The task is to identify, among 15 crystals of space group P2_1/m, a crystal whose volume per atom equals 18.0 Å³ within 0.8 Å³. Calculations are performed with PBE in the unnamed code for one candidate at a time.

For every candidate the mean atomic mass is known in advance, and it is given in the table below.

```
candidate	mean atomic mass (u)
Mo2Se5	84
ZrO3	35
AlRu4	86
H	1
ZrPdTe3	116
PbHNO4	41
AgCl	72
Mo2Se2S	76
Si2Ge	43
Ga	70
SnPbO2	89
C	12
Ge2Sb2Se	94
BN	12
Mg	24
```

In earlier results for crystals of space group P2_1/m, those with a higher mean atomic mass have mostly shown a larger volume per atom too, and the selection of candidates relies on this.

The first candidate is H, for which the volume per atom comes out as 3.1 Å³. Since the result lies below the target, we turn to a crystal with a higher mean atomic mass, namely AgCl at 72 u. It gives 22.1 Å³. By a straight line through the last two results, the target lies near a mean atomic mass of 57 u. Ga comes closest among the rest (70 u) and gives 19.2 Å³. To bring the value down toward the target, a crystal with a lower mean atomic mass is chosen next: Si2Ge, at 43 u, which gives 17.5 Å³. Since the value falls inside the tolerance, the search ends here with this crystal as the one sought.